Which of 11 crystals that contain silver has an effective hole mass of 0.9 mₑ, within 0.1 mₑ? To find out, the effective hole mass is calculated for one candidate at a time with r2SCAN in the unnamed plane-wave code. Earlier calculations give the minimum direct gap of each candidate, and these values are listed in the table below.

| candidate | structure | minimum direct gap (eV) |
|---|---|---|
| LiAgB2Te4 | I-4 | 1.7 |
| LiAgB2S4 | I-4 | 2.8 |
| BeAg2SnS4 | I-4 | 1.4 |
| Mg2GaAgTe4 | I-42m | 1.7 |
| ZnCuAgSiTe4 | I-4 | 0.4 |
| LiAgB2Se4 | I-4 | 2.5 |
| Ag5BrCl4 | I4/mmm | 2.7 |
| Ga2AgAsSe2 | I-4m2 | 0.4 |
| Al2CuAgTe4 | I-42m | 1.0 |
| NaLiIn4Ag2S8 | C2 | 1.6 |
| ZnAg2GeTe2Se2 | P1 | 0.5 |

Earlier results for crystals that contain silver show that those with a larger minimum direct gap mostly have a larger effective hole mass as well. This trend guides the choice of which candidate to try next. We start with ZnCuAgSiTe4, for which the calculation gives 0.2 mₑ. The result falls short of the target. We therefore choose LiAgB2Se4, with its larger minimum direct gap of 2.5 eV, and the calculation gives 0.9 mₑ. This is within the tolerance around the target of 0.9 mₑ, so the crystal sought has been found.